There are 10 crystals of space group Imm2 that contain nitrogen to choose from. We look for one with a lattice parameter c of 4.4189 Å, within 0.0400 Å. The lattice parameter c is calculated with PBE+D3 in CP2K, one candidate at a time.

For all candidates, the mean atomic mass is known in advance. It is listed below.

```
candidate    mean atomic mass (u)
Ga2InN3                        49
B3PN2                          15
Al3As2N                        41
Ga2BiN3                        65
AlB3N4                         14
Al2Ga3Sb3N2                    66
In2B3N5                        33
Ge2N2O                         38
In3As2N                        85
Ga3As2N                        62
```

Among crystals of space group Imm2 that contain nitrogen, a higher mean atomic mass mostly goes with a larger lattice parameter c. This is known from earlier results. It guides the choice of candidates.

First comes B3PN2. The calculated lattice parameter c is 3.9515 Å. Too low. We move to a higher mean atomic mass and choose In2B3N5 (33 u). The result is 4.4282 Å. The tolerance is met. We have found the crystal we were looking for.